The aim is to find the volume per atom that brings the pressure of Ge (Pm-3m) to 1.3 GPa, to within 0.5 GPa. Calculations use RPBE in the unnamed code. Only the settings 18.034, 18.854, 19.674, 20.493 and 22.133 Å³ are available for runs.

A first run at 22.133 Å³ returns -4.1 GPa. So far the result is too low. Given that a smaller volume means a higher pressure, 19.674 Å³ is the natural next step, and it gives 2.7 GPa. The linear estimate from the last two runs is about 20.18 Å³. At 20.493 Å³, the nearest setting available, the result is 0.0 GPa. Neither 19.674 Å³ nor 20.493 Å³, which are neighbours among the available settings, gives a result within the tolerance, although 1.3 GPa lies between the two. Of these, 20.493 Å³ is closer, with 0.0 GPa. A linear estimate places the target near 20.10 Å³.